Here is how I searched 9 crystals that contain niobium for a formation energy of -0.340 eV/atom, within 0.070 eV/atom. The runs used PBEsol in Quantum ESPRESSO, one candidate at a time. These are the volumes per atom from earlier calculations, one per candidate.

| candidate | volume per atom (Å³) |
|---|---|
| NbV3Si3Ge (Pm) | 13.864 |
| HfNb (P2_1/m) | 19.438 |
| HfNb4N5 (Immm) | 10.695 |
| NbIr3 (Cu3Au type) | 14.600 |
| Nb3Mo (Cmcm) | 16.796 |
| Hf2TiNbN4 (Pmmm) | 10.691 |
| TiNbPb2O6 (Pmm2) | 12.675 |
| TiNb2Ru3 (P4/mmm) | 14.977 |
| HfNb (R-3m) | 19.676 |

The choice follows a trend seen for crystals that contain niobium: where the volume per atom is larger, the formation energy is mostly higher too.

I started with HfNb (R-3m), which gave 0.229 eV/atom. The value was too high, so the next candidate needed a smaller volume per atom. Nb3Mo has 16.796 Å³. Its result was -0.060 eV/atom. A linear estimate from the last two results points to a volume per atom near 14.006 Å³. The closest remaining candidate is NbV3Si3Ge (13.864 Å³). The result was -0.350 eV/atom. This one fits, so I stopped here.